We have 10 crystals of space group Imm2 and want one with a formation energy of −0.782 eV/atom, within 0.060 eV/atom. The formation energy is calculated for one candidate at a time, with PBEsol using Quantum ESPRESSO 7.5. Earlier calculations already give the volume per atom of each candidate, as listed in the table below.

\begin{tabular}{lr}
\hline
candidate & volume per atom (Å³) \\
\hline
BaAl2In2 & 25.86 \\
Cd3Te2Se & 32.22 \\
ZnAl2Ga2CdO8 & 10.48 \\
Al2In5SbAs6 & 27.39 \\
GaIn2Sb2As & 30.19 \\
AlGaInP3 & 21.83 \\
AlIn2SbN2 & 18.82 \\
HfTiNbN3 & 10.45 \\
TaNbCS & 13.15 \\
Nb5V2C3N4 & 10.18 \\
\hline
\end{tabular}

Earlier results for crystals of space group Imm2 show that those with a larger volume per atom mostly have a higher formation energy, and this guides the choice of candidates. We begin with ZnAl2Ga2CdO8. Its formation energy comes out as −2.178 eV/atom. That is too low, so the next candidate should have a larger volume per atom: Al2In5SbAs6, at 27.39 Å³. It gives −0.219 eV/atom. A straight line through the last two results puts the target at a volume per atom of about 22.53 Å³. Of the remaining candidates, AlGaInP3 comes nearest, with 21.83 Å³, and gives −0.381 eV/atom. Too high. AlIn2SbN2, with a smaller volume per atom of 18.82 Å³, comes next. It yields −0.054 eV/atom. The result for AlIn2SbN2 moved away from the target, against the rule of thumb. So the volume per atom is not all that counts. The search continues. Since the result was too high, the next candidate was chosen with a smaller volume per atom. This was TaNbCS (13.15 Å³), which gave −0.752 eV/atom. This crystal therefore meets the target, and the search stops after five runs.